### Strain along [110] under uniaxial stress and the minimum direct gap of ScInN2 (P4/mmm)

We seek the strain along [110] under uniaxial stress at which ScInN2 (P4/mmm) has a minimum direct gap of 1.54 eV, within 0.01 eV. The answer comes from G0W0@PBE calculations in VASP. These calculations start from structures relaxed beforehand with PBEsol. Only the settings -3, -2, -1 and 0 % are available for runs.

First, a run at 0 %. It gives 1.39 eV. The search started from an extreme setting. That run gave a value that was too low. All remaining settings therefore lie on one side. The next choice was −2 %, which gave 1.54 eV. This is close enough to the target of 1.54 eV. The search stops here.